### Picking one of the crystals of the WC type by its mean nearest-neighbour distance

I looked for a crystal among 13 crystals of the WC type whose mean nearest-neighbour distance is 2.2225 Å to within 0.0200 Å, computing one at a time with SevenNet-0 in SevenNet 0.13.0. Known mean atomic mass of each candidate:

| candidate | mean atomic mass (u) |
|---|---|
| FeNi | 57.3 |
| TiN | 30.9 |
| CuPt | 129.3 |
| FePd | 81.1 |
| FePt | 125.5 |
| RuMo | 98.5 |
| NiRh | 80.8 |
| MoN | 55.0 |
| TiS | 40.0 |
| CoAg | 83.4 |
| HfSe | 128.7 |
| CuIr | 127.9 |
| AlAg | 67.4 |

For crystals of the WC type, previous calculations show mean atomic mass and mean nearest-neighbour distance mostly rising together: a higher mean atomic mass, a larger mean nearest-neighbour distance. The choice follows from that.

1. First up: CoAg, giving 2.7093 Å.
2. Too high. A lower mean atomic mass should help, so TiN (30.9 u) comes next and yields 2.1608 Å.
3. A linear estimate from the last two points gives a mean atomic mass of about 36.8 u. TiS (40.0 u) is nearest and gives 2.4789 Å.

Short answer: no hit. If the results so far and the search rule hold, the wanted crystal should have its mean atomic mass between 30.9 u and 40.0 u, and the untried candidates all lie outside that range. Closest result: TiN with 2.1608 Å.